### Search among crystals of space group R-3m that contain nitrogen for a given Debye temperature

Among 10 crystals of space group R-3m that contain nitrogen, we look for one with a Debye temperature of 481 K, to within 9 K. Candidates are calculated one after another with MACE-MPA-0 in MACE. The candidates, with their known mean atomic mass:

```
candidate,mean atomic mass (u)
Ge5SnN8,42.4
ZrHf2Nb2N5,70.4
Ge3Sn3N8,49.0
TiTaN2,64.2
ZrMoN2,53.8
Hf3W2N5,97.3
Hf3Ge3N8,61.8
Zr2V3N5,40.5
Hf5C4N,95.5
ScAl2CNO,23.5
```

Earlier results for crystals of space group R-3m that contain nitrogen show that those with a higher mean atomic mass mostly have a lower Debye temperature. This guides the choice of the next candidate. We start with Ge5SnN8. The result is 662 K. Too high. Next is a crystal with a higher mean atomic mass, namely ZrHf2Nb2N5 (70.4 u), which gives 488 K. The result is within the tolerance, so this is the crystal that was looked for.